Calculations with PBE+D3(BJ) in the unnamed code were used to find the share of Se replaced by S at which SiSe2 (Ibam) has a mean nearest-neighbour distance of 2.30 Å, within 0.01 Å. Runs can be performed at 0, 25, 50, 75 and 100 %, and at no other setting.

At 75 %, the first calculation gave 2.17 Å. The result fell short of the target. A second run at 100 % was needed to see which way to move, and it gave 2.14 Å. Since the last step led away from the target, the next run was placed at 25 % in the opposite direction. It yielded 2.22 Å. A further step in the same direction, to 0 %, gave 2.30 Å. This lies within the tolerance of the target value. No further runs are needed.